The target is a volume per atom of 23.6 Å³ for Ge2Sn3C (P3m1), within 0.1 Å³. The setting to vary is the biaxial strain in the (0001) plane. Each run uses optB88-vdW in SIESTA. The available settings are -3.6, -2.4, -1.2 and 0 %. No others can be used.

First run: at 0 %, the value is 24.6 Å³.

The value so far is too high. We know that stretching a crystal usually gives it more volume. The next setting is therefore -2.4 %. It gives 23.6 Å³. This is close enough. The search is complete after two runs.